The question was which of 11 crystals that contain rubidium had a band gap of 1.102 eV, within 0.200 eV. We calculated the band gap one candidate at a time, with WC in FLEUR MaX-R8.1. We did not relax the structures here. That had been done earlier with PBE. Each candidate came with a known mean atomic mass, shown below.

| candidate | structure | mean atomic mass (u) |
|---|---|---|
| CsRbH2 | R-3m | 55.10 |
| RbMgF3 | cubic perovskite | 33.35 |
| RbF | zinc blende | 52.23 |
| Rb2InAuI6 | Fm-3m | 124.41 |
| RbAu | CsCl type | 141.22 |
| Rb2PtS2 | Immm | 86.03 |
| Rb2HCl | P4/mbm | 51.85 |
| RbKH2 | P4/mmm | 31.65 |
| Rb2InAuBr6 | Fm-3m | 96.22 |
| Rb2TaNbO6 | Fm-3m | 54.08 |
| CsRbCd2F6 | Fm-3m | 55.72 |

Earlier results for crystals that contain rubidium showed a pattern. Those with a higher mean atomic mass mostly had a smaller band gap. This guided the choice.

The search began with RbAu, which gave 0.375 eV.

The result was below the target. We chose Rb2InAuBr6, whose mean atomic mass was lower at 96.22 u. It gave 0.000 eV.

The value for Rb2InAuBr6 went the wrong way. Mean atomic mass did not explain everything. We kept searching. To raise the value, the next candidate is Rb2PtS2, with a lower mean atomic mass, namely 86.03 u. Its result is 1.105 eV.

This crystal met the target of 1.102 eV. The search ended.